## Finding the right biaxial strain in the (001) plane for a target mean nearest-neighbour distance of HfO2 (rutile)

We want to find the biaxial strain in the (001) plane at which HfO2 (rutile) has a mean nearest-neighbour distance of 2.0491 Å, to within 0.0020 Å. The calculations use PBE in CP2K. Only the settings -2, -1, 0, +1 and +2 % can actually be computed here.

Starting at +2 %, we obtain 2.0848 Å. We are too high at the moment. Recall that stretching a crystal usually moves its atoms apart. Following that, we try 0 % next, which gives 2.0822 Å. The direction was right, but we are not there yet. At -1 %, further on, we get 2.0659 Å. Going by a straight line through the two latest runs, the target sits at about -2.0 %. We run at -2 % and obtain 2.0478 Å. That meets the target, so we stop after four runs.